We determine the strain along the line at right angles to a shortest lattice vector under uniaxial stress at which SnPbO2 (single layer) has a mean nearest-neighbour distance of 2.223 Å. The tolerance is 0.001 Å. Calculations use PBE as implemented in GPAW. Calculations are available only at 0, +0.5, +1 and +2 %.

We start at 0 %. This gives 2.220 Å. The current result is too low. It is known that stretching a crystal usually moves its atoms apart. This points to +0.5 %, which yields 2.223 Å. This is within the tolerance, so no further run is needed.